A value of the share of Ge replaced by Si is sought for which Ge (diamond) has a volume per atom of 21.140 Å³, within 0.200 Å³. The volume per atom is calculated with PET-OMat-S using UPET 0.3.1. The available settings are restricted to 0, 37.5, 62.5, 87.5 and 100 %.

The search is begun at 87.5 %, where 20.767 Å³ is found. As the result is too low and a single run does not indicate the direction, a second calculation is performed at 62.5 %, yielding 21.530 Å³. The search ends without a suitable setting. The neighbouring settings 62.5 % and 87.5 % give results on either side of the target, 21.140 Å³, and both lie outside the tolerance. The nearest result, 20.767 Å³, belongs to 87.5 %. Linear interpolation places the target at about 75 %.